We want to find the biaxial strain in the (001) plane at which VAlFe2 (Heusler) has a minimum optical phonon frequency of 231.0 cm⁻¹, to within 0.7 cm⁻¹. The calculations use PET-OMat-S in UPET 0.3.1. Only the settings -1, -0.5, 0, +0.5 and +1 % can actually be computed here.

We start at 0 % and get 237.4 cm⁻¹. The value is too high, and one run alone does not show the direction, so we add a run at +0.5 %. Result: 230.8 cm⁻¹.

That meets the target, so we stop after two runs. An interpolation between the runs puts the exact 231.0 cm⁻¹ at about +0.485 %.